**Search over strain along [100] under uniaxial stress for a chosen volume per atom of MnFe2CoNi8 (C2/m)**

Aim of these runs: find the strain along [100] under uniaxial stress at which the volume per atom of MnFe2CoNi8 (C2/m) comes to 11.182 Å³ within 0.005 Å³. Method: SevenNet-0, program: SevenNet 0.13.0. I can only run the calculations at -1, 0, +1 and +2 %.

Starting point: 0 %, giving 11.121 Å³. The value so far is too low. Since stretching a crystal usually gives it more volume, I moved to +1 %, which gives 11.152 Å³. From a straight line through the last two runs the target should lie at about +2.0 %. At +2 %, the closest I can use, I get 11.184 Å³. The result matches the target of 11.182 Å³ closely enough, so I end the search.